**Which of the crystals that contain strontium had the maximum zone-centre phonon frequency without LO shift we wanted**

Here the task was to find, among 10 crystals that contain strontium, a crystal with a maximum zone-centre phonon frequency without LO shift of 226.8 cm⁻¹ (tolerance 10.0 cm⁻¹). We worked through them one by one with SevenNet-0 calculations in SevenNet. Here is the volume per atom for each candidate, as known from earlier calculations.

```
candidate   structure  volume per atom (Å³)
Sr3ZrHf2O9      P-3m1                14.396
Sr2HfTaO6        I4/m                13.714
Sr2ZrPbO6       Fm-3m                15.240
SrPt6B2        P6/mmm                17.286
BaSr2Nb3O9     P4/mmm                13.891
Sr2ZrSnO6        P4mm                14.409
Sr2LiRuO6        I4/m                12.261
SrPbO3           Imma                15.488
SrGeTeSe6        P312                29.794
Ba2SrTi3O9       Amm2                13.158
```

Among crystals that contain strontium, earlier results showed a larger volume per atom mostly going with a lower maximum zone-centre phonon frequency without LO shift, and that guided which candidate we picked. The first candidate was Sr2HfTaO6, and its maximum zone-centre phonon frequency without LO shift came out as 669.8 cm⁻¹. To bring the value down, the next pick had a larger volume per atom. It was SrGeTeSe6, whose volume per atom was 29.794 Å³, and the result was 222.2 cm⁻¹. So this crystal was the one, and the search ended.